I search 11 crystals of space group P2_1/c for a band gap of 8.4 eV, within 0.3 eV, calculating each candidate in turn with HSE06 in the unnamed code. I took the structures from an earlier relaxation with PBEsol. The mean atomic mass of all candidates is known beforehand. It is given in the following table.

```
candidate  mean atomic mass (u)
TiSnPb2O6                  67.7
ZrSiO4                     30.6
SiO2                       20.0
NbVSe4                     76.6
CO2                        14.7
HfO2                       70.2
ZrO2                       41.1
TiO2                       26.6
ZrHfO4                     55.6
OsAsS                      99.1
RbCOF3                     28.4
```

In earlier results for crystals of space group P2_1/c, the band gap mostly went down when the mean atomic mass went up. This guides the search.

1. I start with ZrO2, which gives 5.2 eV.
2. The result is below the target. Next is CO2, with a lower mean atomic mass of 14.7 u, which gives 8.6 eV.

With this crystal the search is complete after two runs.